Candidates are taken from 10 crystals with the zinc-blende structure and calculated one by one with VASP 6.6.1 at the HSE03 level, until one has a minimum direct gap within 0.20 eV of 1.27 eV. Structure relaxation was carried out with r2SCAN prior to the calculations reported here.

Mean atomic mass is already known for each candidate:

```
candidate  mean atomic mass (u)
BP                        20.89
CuI                       95.22
AlP                       28.98
GeC                       42.32
MgS                       28.18
BAs                       42.87
AuI                      161.94
TiGe                      60.25
BN                        12.41
SiGe                      50.36
```

For crystals with the zinc-blende structure, earlier results indicate that the minimum direct gap is mostly smaller where the mean atomic mass is higher. Candidates are selected accordingly. BN is calculated first. Result: 10.32 eV. The value is too high. AuI, whose mean atomic mass is higher at 161.94 u, is calculated next and gives 0.48 eV. Too low. Next candidate with a lower mean atomic mass: TiGe (60.25 u), result 0.57 eV. This is too low, so a crystal with a lower mean atomic mass is next: SiGe, with 50.36 u. It gives 2.39 eV. The search ended without a match. Based on the results so far and the rule that guided the search, the wanted crystal should have a mean atomic mass between 50.36 u and 60.25 u. None of the untried candidates lies in that range. The closest result was that of TiGe, at 0.57 eV.